Which of 13 crystals of space group Cmc2_1 has a band gap of 2.43 eV, within 0.10 eV? Candidates are calculated one by one, using LDA in Quantum ESPRESSO. Before these calculations, all structures had been relaxed using PBEsol.

Each candidate's mean atomic mass is known in advance, as shown here.

| candidate | mean atomic mass (u) |
|---|---|
| Cs2Se3 | 100.5 |
| Al2O3 | 20.4 |
| Na2GeO3 | 27.8 |
| Si2SnC3 | 35.2 |
| Ga2O3 | 37.5 |
| Si2N2O | 20.0 |
| Cs2Te3 | 129.7 |
| Ti2N2O | 27.9 |
| Ag2GeO3 | 56.1 |
| Cs2S3 | 72.4 |
| B3P2N | 18.1 |
| ZnCd2Te3 | 112.2 |
| Li2SnO3 | 30.1 |

For crystals of space group Cmc2_1, previous results indicate that the band gap is mostly smaller where the mean atomic mass is higher. The choice of the next candidate follows this trend.

Ag2GeO3 was calculated first and gives 0.00 eV. The value falls short of the target. We therefore moved to Si2N2O, whose mean atomic mass is lower at 20.0 u, and obtained 4.87 eV. The last two results, joined by a straight line, point to a mean atomic mass of about 38.1 u. Ga2O3, with 37.5 u, is the closest remaining candidate and gives 2.47 eV. That matches the target of 2.43 eV, so this is the crystal being looked for.